# AlBiS3 (R3c): locating a target maximum zone-centre phonon frequency without LO shift as a function of pressure

The pressure at which the maximum zone-centre phonon frequency without LO shift of AlBiS3 (R3c) reaches 357.01 cm⁻¹, within 0.60 cm⁻¹, is determined from PBEsol calculations performed with the unnamed plane-wave code. No settings other than 0, 0.5, 1 and 1.5 GPa were available for the calculations.

An initial run at 0 GPa yields 345.16 cm⁻¹. The value from the first run at an extreme setting was found to be too low, which left settings on one side only. 0.5 GPa was taken next and gave 349.07 cm⁻¹. The target is estimated at roughly 1.52 GPa by a straight line through the last two points. The calculation is performed at the nearest available setting, 1.5 GPa, giving 356.79 cm⁻¹. The target of 357.01 cm⁻¹ is thus met within the tolerance, and no further runs were required.